# Setting biaxial strain in the (100) plane to reach a chosen volume per atom in AlCuTe2 (I-42d)

For AlCuTe2 (I-42d), the question is which biaxial strain in the (100) plane yields a volume per atom of 26.67 Å³, within 0.07 Å³. The answer is sought through r2SCAN+D3(BJ)-ATM calculations performed with the unnamed plane-wave code. The runs were restricted to -3, -1.5, 0, +1.5 and +3 %, and no other settings can be evaluated.

Starting at 0 %, the value obtained is 27.03 Å³. At this stage the result is too high. It is known that stretching a crystal usually gives it more volume. The search therefore moves to -3 %, where the value is 26.29 Å³. The straight line through the previous two results meets the target at about -1.5 %. Taking the nearest available setting, -1.5 %, the value obtained is 26.67 Å³. The target is thereby reached within the tolerance, which ends the search after a total of three runs.